### Films that contain oxygen with a prescribed ionisation energy

Among 11 films that contain oxygen, we look for one with an ionisation energy of 7.65 eV, to within 0.10 eV. Candidates are calculated one after another with PBE in the unnamed code. From earlier calculations, the mean nearest-neighbour distance of every candidate is known. The values are:

| candidate | crystal structure | film | mean nearest-neighbour distance (Å) |
|---|---|---|---|
| NaLaO2(110) | I4_1/amd | 8.5 Å | 2.298 |
| Sn3PbO8(010) | Cmmm | 6.9 Å | 2.052 |
| HfVO4(110) | I4_1md | 7.1 Å | 1.884 |
| Mg3Zn2O5(010) | Immm | 8.6 Å | 2.122 |
| Ba2YNbO6(110) | Fm-3m | 6.0 Å | 2.120 |
| MgGeO3(0001) | R-3 | 18.6 Å | 1.918 |
| SrMoO4(001) | I4_1/a | 9.1 Å | 1.914 |
| RbBiO2(001) | C2/c | 5.0 Å | 2.243 |
| SiO2(10-10) | P3_121 | 7.2 Å | 1.569 |
| BaSr2PbO4(11-20) | – | 8 Å, Pb at the surface | 2.326 |
| GeO2(110) | rutile | 9.5 Å | 1.871 |

Within films that contain oxygen, earlier results show that candidates with a larger mean nearest-neighbour distance mostly have a lower ionisation energy. The next candidate is chosen accordingly.

The first candidate is RbBiO2(001). Its ionisation energy comes out at 4.39 eV. To raise the result, GeO2(110) is taken next, with a smaller mean nearest-neighbour distance of 1.871 Å. It gives 7.63 eV. The tolerance is met, and the search ends with this crystal.